## Finding the biaxial strain in the (0001) plane that gives GaIn3Se3S (P3m1) a chosen density

Let me now determine at which biaxial strain in the (0001) plane the density of GaIn3Se3S (P3m1) equals 5.06 g/cm³ to within 0.02 g/cm³. I calculate it with PET-OMat-S+D3(BJ), running UPET. Runs are possible at -1.5, 0, +1.5 and +3 %, and at no other settings.

Starting at 0 %, I find 5.17 g/cm³. Since the value is too high and stretching a crystal usually lowers its density, I shift to +1.5 %. The result there is 5.07 g/cm³. That meets the target 5.06 g/cm³ within the tolerance, and I stop.